To find which of 10 crystals of space group P3m1 reaches a maximum zone-centre phonon frequency without LO shift of 1079.4 cm⁻¹ within 20.0 cm⁻¹, the candidates are calculated one after another with MACE at the MACE-MPA-0 level. Earlier calculations provide the mean nearest-neighbour distance for every candidate, as summarised below.

| candidate | mean nearest-neighbour distance (Å) |
|---|---|
| MgCd2GeO4 | 2.0507 |
| ZnBeS2 | 2.1759 |
| ZnCdHgS3 | 2.4657 |
| LaYAl2O6 | 2.1059 |
| NiPtRuSi6 | 2.3955 |
| Si3Sn4C9 | 1.9146 |
| TiCrMoN3 | 2.0775 |
| Ga2AsN | 2.1180 |
| SiSn3Pb2 | 2.7529 |
| InAgAu3 | 2.7888 |

Since earlier results for crystals of space group P3m1 show that those with a larger mean nearest-neighbour distance mostly have a lower maximum zone-centre phonon frequency without LO shift, the mean nearest-neighbour distance of each candidate offered a guide to where its maximum zone-centre phonon frequency without LO shift would lie.

InAgAu3 is taken as the first candidate and yields 138.3 cm⁻¹. Because the last value is too low, Si3Sn4C9 is chosen next for its smaller mean nearest-neighbour distance of 1.9146 Å, yielding 1081.2 cm⁻¹. The crystal thus satisfies the requirement, and the search concluded after two runs.